The aim is to find the pressure at which Mo (bcc) has a mean nearest-neighbour distance of 2.6995 Å, to within 0.0030 Å. I use MEAM in LAMMPS. Available settings: 0, 5, 10 and 15 GPa. Calculations at other settings are not possible.

My first run is at 0 GPa. It gives 2.7250 Å. The value so far is too high. Since pressure usually brings the atoms closer together, I moved to 5 GPa, which gives 2.7087 Å.

A straight line through the last two runs reaches the target at about 7.8 GPa. The nearest available setting is 10 GPa, which gives 2.6937 Å. Outcome: no suitable setting. 5 GPa and 10 GPa are neighbouring settings whose results enclose 2.6995 Å, but each misses the tolerance. Best of the two is 10 GPa (2.6937 Å). By linear interpolation the target would be met at about 8.1 GPa.